Task: find which of 8 crystals of space group Fmmm that contain nitrogen has a lattice parameter b of 9.1284 Å, within 0.0500 Å. The lattice parameter b is calculated for one candidate at a time with PBE in VASP.

The mean atomic mass is available for all candidates beforehand:

| candidate | mean atomic mass (u) |
|---|---|
| YScIn2N4 | 52.4 |
| TaAlN2O | 50.4 |
| Sc2GaInN4 | 41.3 |
| TiTaN2O | 54.6 |
| LaTaN2O | 72.8 |
| TaSbN2O | 69.3 |
| Sc3InN4 | 38.2 |
| Sc2AlIn3N6 | 45.4 |

For crystals of space group Fmmm that contain nitrogen, the lattice parameter b is mostly smaller where the mean atomic mass is higher, according to earlier results. The next candidate is chosen on this basis.

The search starts with TiTaN2O, whose lattice parameter b comes out as 7.6907 Å. To raise the result, Sc3InN4 is tried, with a lower mean atomic mass of 38.2 u. It gives 9.1757 Å. The search stops here, since this crystal matches 9.1284 Å.